Matching a wanted minimum optical phonon frequency among crystals that contain gallium

The goal is a crystal with a minimum optical phonon frequency of 100 cm⁻¹, within 5 cm⁻¹, from a pool of 13 crystals that contain gallium. Calculations with MACE-MPA-0+D3(BJ), run in MACE 0.3.16, check the candidates one by one. Earlier calculations supply one number per candidate, the bulk modulus:

| candidate | bulk modulus (GPa) |
|---|---|
| GaAs (wurtzite) | 76.40 |
| AlGa4As5 (I-4m2) | 76.76 |
| AlGa2AsP2 (P3m1) | 88.05 |
| LiGaS2 (Pmn2_1) | 52.11 |
| GaIn3Se2S2 (P3m1) | 31.18 |
| GaInCu2O4 (P-3m1) | 132.38 |
| YGaPbO4 (I4mm) | 137.82 |
| GaInSb2 (P3m1) | 48.35 |
| AlGa2InO6 (R3) | 196.93 |
| Y3GaO6 (R3) | 147.42 |
| Ga4In3Sb4As3 (R3m) | 52.48 |
| Ga2TeSe (P-3m1) | 31.95 |
| ZnGa6SiN8 (Pm) | 168.31 |

Within crystals that contain gallium, earlier results link a higher bulk modulus to a higher minimum optical phonon frequency in most cases. That link steers the choice. We begin with AlGa2InO6. Its minimum optical phonon frequency comes out as 147 cm⁻¹. The value is above the target, so the next choice is YGaPbO4, with a lower bulk modulus of 137.82 GPa, and it gives 57 cm⁻¹. The last two results, taken along a straight line, suggest a bulk modulus of about 166.06 GPa. Among the remaining candidates, ZnGa6SiN8 with 168.31 GPa lies closest. Its result is 100 cm⁻¹. That is close enough to the target to end the search, after three runs, with this crystal.